We have 15 crystals that contain lead. We want one with a band gap of 2.245 eV, give or take 0.200 eV. Each candidate is calculated separately with SCAN in VASP 6.6.1.

Earlier calculations already give the mean nearest-neighbour distance for each candidate. The table shows them.

```
candidate                   mean nearest-neighbour distance (Å)
Rb2PbPBr (Cmmm)                                          3.0394
SnPbBi2O6 (Pmm2)                                         2.1377
SnPb3Te3Se (P4/mmm)                                      3.1350
RbPbBr3 (cubic perovskite)                               3.1906
BaHf2PbO6 (Pmm2)                                         2.1704
SiPb (I-4m2)                                             2.8679
Sn4Pb2Se5S (Cm)                                          2.8321
BaSrHfPbO6 (F-43m)                                       2.2370
SrTi2PbO6 (Fm-3m)                                        2.1202
Si3GeSnPb3 (Cm)                                          2.5590
Ag2PbAsI (P3m1)                                          2.7297
Rb2PbCl6 (Fm-3m)                                         2.7782
BaZr2PbO6 (Amm2)                                         2.1671
Li2CdPb (P-6m2)                                          2.6948
InSiPb (P6_3/mmc)                                        3.0379
```

Among crystals that contain lead, earlier results link the two properties. A larger mean nearest-neighbour distance mostly comes with a smaller band gap. That guides the next choice. Take SnPb3Te3Se first. It gives 0.000 eV. Too low. We move to Si3GeSnPb3, whose mean nearest-neighbour distance is smaller at 2.5590 Å. That gives 0.000 eV. We fell short. So we pick SrTi2PbO6, which has a smaller mean nearest-neighbour distance of 2.1202 Å. The result is 2.313 eV. That is close enough to the target. This crystal is the one, and it took three runs to find.